Which of 9 crystals that contain zinc has a minimum direct gap of 1.6 eV, within 0.1 eV? The minimum direct gap is calculated for one candidate at a time with LDA in Quantum ESPRESSO 7.5. The crystal structures had previously been relaxed with rev-vdW-DF2. The mean atomic mass of each candidate is already known and is listed below.

```
candidate        mean atomic mass (u)
ZnSnO2 (P4/nmm)                    54
ZnSnS2 (P-6m2)                     62
ZnCl2 (R-3m)                       45
ZnPbS2 (P-6m2)                     84
MgZn2SnO4 (Cm)                     42
ZnPbSe2 (P3m1)                    108
Zn3GeO4 (R3m)                      42
ZnSnO2 (P4mm)                      54
ZnPtO2 (P4/nmm)                    73
```

The choice is guided by earlier results for crystals that contain zinc, in which a higher mean atomic mass is mostly accompanied by a smaller minimum direct gap. For ZnPtO2, the first candidate, the minimum direct gap comes out at 0.8 eV. The result falls short of the target. The next candidate is therefore ZnSnO2 (P4/nmm), whose mean atomic mass is lower at 54 u, and it yields 1.5 eV. This crystal meets the target within the tolerance and is the one sought, found after two runs.